**Finding the biaxial strain in the (0001) plane at which Mg3Sb2 (P-3m1) reaches a target mean nearest-neighbour distance**

The question: at which biaxial strain in the (0001) plane does the mean nearest-neighbour distance of Mg3Sb2 (P-3m1) reach 2.8709 Å, within 0.0030 Å? We answer it with r2SCAN calculations in the unnamed code. The available settings are -2.25, -1.5, -0.75 and 0 %. No other values can be run.

At 0 %, the first run gives 2.8785 Å. We try -0.75 % next, because the value is too high and stretching a crystal usually moves its atoms apart. The run gives 2.8648 Å. The search ends without a match. The target of 2.8709 Å falls between the results for -0.75 % and 0 %. These are neighbouring settings, but both miss the tolerance. We report -0.75 %, which gives 2.8648 Å. Linear interpolation puts the target near -0.42 %.